Which of 16 crystals of three elements reaches a band gap of 4.61 eV, within 0.20 eV? To answer this, I computed the band gap of one candidate at a time with HSE06@PBE in GPAW 26.7.0. For the geometries, I used structures relaxed beforehand with a different method, PBEsol.

The mean atomic mass of each candidate is already known and is listed in the table below.

```
candidate         structure  mean atomic mass (u)
Mg4Te3S               Pm-3m                 64.01
BaCaO2                P-6m2                 52.35
YAlO3      cubic perovskite                 32.78
Ge3CO8                   C2                 29.82
Ca2NCl                P-3m1                 32.40
Bi2TeO6                Cmce                 71.28
AgNbO3                  R-3                 49.75
Ba4Se3O               Pm-3m                100.28
SnSiO4                 Ima2                 35.13
SnPbO3                  R32                 74.78
MgBeSe2                R-3m                 47.81
Y3AlO6                   Cm                 38.97
NbAsO4                 Cmmm                 38.64
NaAgO2                 C2/m                 40.71
Mg3TeS2                P31m                 44.11
SrMgO4               P2_1/c                 29.32
```

I chose candidates using a trend seen in earlier results for crystals of three elements: those with a higher mean atomic mass mostly have a smaller band gap.

1. I started the search with MgBeSe2, whose band gap came out as 1.74 eV.
2. With the result too low, I selected SrMgO4, which has a lower mean atomic mass of 29.32 u. It yielded 4.91 eV.
3. A straight line through the last two results puts the target at a mean atomic mass of about 31.07 u. Of the remaining candidates, Ge3CO8 comes closest, at 29.82 u, and it gave 5.41 eV.
4. For Ge3CO8 the value moved away from the target rather than toward it. The mean atomic mass therefore does not account for everything, but I kept using it as a guide. Since the result is above the target, the next candidate was NaAgO2, with a higher mean atomic mass of 40.71 u. This gave 2.30 eV.
5. A linear estimate from the last two results places the target near a mean atomic mass of 32.62 u. The nearest remaining candidate is YAlO3, with 32.78 u, which gave 4.71 eV.

This crystal is therefore the one I was looking for.